At what pressure does MgGe2SnN4 (Cm) arrive at a lattice parameter c of 4.93 Å, give or take 0.01 Å? The search below answers this with PET-MAD-S 1.6 calculations in UPET 0.3.1. Because runs can only be performed at 0, 5, 10 and 20 GPa, the question comes down to choosing among these settings.

Starting at 10 GPa, the calculation returns 5.00 Å.

So far the result is too high. Physics offers a guide here: pressure usually shortens the lattice parameters. Following that hint, the next run uses 20 GPa and yields 4.93 Å.

The result sits close enough to the target to count as a hit, and the search finishes after two runs.